I wanted to find the biaxial strain in the (0001) plane at which Hf2Se3S (P3m1) has a maximum zone-centre phonon frequency without LO shift of 310 cm⁻¹ (tolerance 1 cm⁻¹), so I ran the unnamed code with PBE+D3(BJ) at several settings. Runs are possible only at -1.5, -1, -0.5 and 0 %.

At 0 %, the first result was 301 cm⁻¹. The value from my first run was too low, and that run had used the last setting available in that direction. That left one side only, so I tried −1 % and got 307 cm⁻¹. A linear estimate from the two latest runs gives about −1.50 %. The nearest available setting is −1.5 %, and there the result was 310 cm⁻¹. This meets the target of 310 cm⁻¹ within the tolerance, and I ended the search after three runs.